# Screening crystals that contain tantalum for a target formation energy

This memo tracks a search over 11 crystals that contain tantalum. Target formation energy: -1.045 eV/atom, within 0.100 eV/atom. Runs use MACE-MPA-0 in MACE 0.3.16, one crystal at a time.

From earlier calculations, the mean nearest-neighbour distance of every candidate is known. It is listed below.

| candidate | structure | mean nearest-neighbour distance (Å) |
|---|---|---|
| TaNbO5 | Pmc2_1 | 1.8751 |
| ZrHfTaO6 | P-3m1 | 2.1684 |
| ZrTaSi2 | Pm | 2.5377 |
| TaNb2N3 | R32 | 2.2281 |
| TiTa3Nb4C4 | P3m1 | 2.1830 |
| Ta2W2CN3 | P3m1 | 2.1555 |
| TiTaNb2Re4 | P2_1/m | 2.6947 |
| ScTaIr6B | F-43m | 2.2428 |
| TaMoCN | P3m1 | 2.1852 |
| La3Ta2N3O4 | I-4m2 | 2.1815 |
| Ta2NbN5 | Cmc2_1 | 2.0070 |

Earlier results on crystals that contain tantalum are used here. In that group, the formation energy is mostly higher where the mean nearest-neighbour distance is larger.

Start: TiTa3Nb4C4, with a formation energy of -0.585 eV/atom.

Above target. Next candidate: Ta2W2CN3, whose mean nearest-neighbour distance is smaller at 2.1555 Å. Result: -0.515 eV/atom.

The run on Ta2W2CN3 did not follow the mean nearest-neighbour distance trend. The result moved away from the target. The search goes on. Since the value is too high, a candidate with a smaller mean nearest-neighbour distance is chosen, namely Ta2NbN5 (2.0070 Å). The calculation gives -1.014 eV/atom.

The target was -1.045 eV/atom. This crystal meets it, so the search stops.